For Zn4CdSe3S2 (R3m), we look for the biaxial strain in the (0001) plane at which the mean nearest-neighbour distance equals 2.426 Å to within 0.002 Å. Each run uses HSE06 in VASP 6.6.1. We can run the calculation at -2.4, -1.2, 0, +1.2 and +2.4 %, but not at any other setting.

At 0 %, the first result is 2.415 Å. Setting +1.2 % is tried next and gives 2.422 Å. The choice follows from the last result being too low, since stretching a crystal usually moves its atoms apart. From the last two runs, a linear estimate gives +1.9 %. At +2.4 %, the closest available setting, the result is 2.427 Å. This is within the tolerance, so the search stops here.